# Searching crystals that contain magnesium for a chosen band gap

We're looking among 13 crystals that contain magnesium for one with a band gap of 2.173 eV, give or take 0.090 eV. Each candidate is calculated with LDA in SIESTA, one after the other. One thing to keep in mind: the structures were relaxed beforehand with a different method, r2SCAN. What we already know for every candidate is the mean atomic mass, listed here.

\begin{tabular}{lrr}
\hline
candidate & structure & mean atomic mass (u) \\
\hline
Mg6GaCu & Amm2 & 34.9 \\
BaMg2 & P6\_3/mmc & 62.0 \\
Mg2InCuSe4 & P1 & 67.9 \\
MgHgGePbAs4 & I-4 & 100.6 \\
Ba3MgNb2O9 & P-3m1 & 51.1 \\
MgAl2SnO6 & R32 & 29.3 \\
MgCdSi2As4 & I-4 & 61.6 \\
MgHg3O4 & Pmmm & 86.3 \\
MgZn2Cd2Te5 & R3m & 101.8 \\
Mg3CdO4 & Pm-3m & 31.2 \\
Mg4Zn3O7 & R-3m & 29.0 \\
MgWN2 & P6\_3/mmc & 59.0 \\
MgZnCd4Te6 & Cm & 108.7 \\
\hline
\end{tabular}

We can lean on what is known for crystals that contain magnesium. There, those with a higher mean atomic mass have mostly shown a smaller band gap, and this guides the choice.

First we calculate MgHg3O4. The result is 0.000 eV. We're under the target, so the next candidate should have a lower mean atomic mass. Mg4Zn3O7 has 29.0 u, and it comes out at 2.133 eV. So this crystal is the match, and the search ends after two runs.